### Reaching a chosen electron affinity in MgBr2 (CdI2 type) by adjusting number of layers

The question here concerns MgBr2 (CdI2 type): what number of layers brings its electron affinity to 1.96 eV, give or take 0.02 eV? Calculations with r2SCAN+D3(BJ), carried out in VASP, provide the answer. The structures used here were not relaxed with the same method but had been relaxed beforehand with PBE+D3(BJ). The settings available for the runs are limited to 1, 2, 3 and 4 layers.

The first run, at 2 layers, gives 2.16 eV. The result is too high, but a single run leaves the direction open. A second calculation at 4 layers gives 2.27 eV. The last step went the wrong way, so the next run is at 1 layer, on the other side. It gives 1.97 eV. This meets the target of 1.96 eV within the tolerance, and so the search is finished.